Among 11 crystals that contain antimony, I looked for one with a maximum zone-centre phonon frequency without LO shift of 752.4 cm⁻¹ to within 30.0 cm⁻¹, running r2SCAN+D3(BJ) in the unnamed plane-wave code on one candidate after the other. Here is the mean atomic mass for all candidates, which was known beforehand.

| candidate | mean atomic mass (u) |
|---|---|
| SrCaSbI (P4/mmm) | 94 |
| BSbO4 (I4_1/amd) | 33 |
| Ba2YSbO6 (Fm-3m) | 58 |
| MgSb2O6 (C2/m) | 40 |
| Sb2S3 (Pnma) | 68 |
| ScSbTeSe2 (R3m) | 90 |
| GaSb (wurtzite) | 96 |
| Sb4TeSe5 (Cm) | 101 |
| BiSbTe3 (P2/m) | 143 |
| Sb2Te3 (R-3m) | 125 |
| Sb4Te4SeS (P2/m) | 111 |

Among crystals that contain antimony, a higher mean atomic mass has mostly gone with a lower maximum zone-centre phonon frequency without LO shift in earlier results, so the next candidate is chosen accordingly.

Starting with Sb2S3, the calculated maximum zone-centre phonon frequency without LO shift is 345.4 cm⁻¹.

The last result lies below the target. Going to a lower mean atomic mass, the choice is MgSb2O6 with 40 u, giving 822.1 cm⁻¹.

The result is above the target, so I moved to a crystal with a higher mean atomic mass, namely Ba2YSbO6 at 58 u. It gives 770.2 cm⁻¹.

That result is within the tolerance of the target, so this is the crystal the search was after.